Ti2TeSe2S (P3m1): setting the lattice parameter a through the choice of pressure

Which pressure brings the lattice parameter a of Ti2TeSe2S (P3m1) to 3.397 Å, within 0.005 Å? Calculations with LDA in SIESTA can answer this. The available settings are limited to 0, 2, 4 and 8 GPa, so the answer has to be taken from among these.

At 0 GPa, the calculation gives 3.424 Å.

Because pressure usually shortens the lattice parameters, and the current value is too high, the appropriate next step is 2 GPa. The run there gives 3.396 Å.

That is close enough to the target of 3.397 Å, and the search concludes after two runs.